Control of the minimum direct gap of CuRhO2 (R-3m) through the biaxial strain in the (0001) plane

At what biaxial strain in the (0001) plane does the minimum direct gap of CuRhO2 (R-3m) come to 1.07 eV, within 0.01 eV? Calculations with optB86b-vdW in VASP provide the answer. All structures had first been relaxed using r2SCAN. I could run the calculations only at the following settings: -0.8, 0, +0.8 and +1.6 %.

At +1.6 %, the first calculation yielded 1.11 eV.

At the extreme setting used first, the result came out too high. This left settings on one side only, and the following run, at +0.8 %, gave 1.07 eV. With this value inside the tolerance, I ended the search, having made two runs.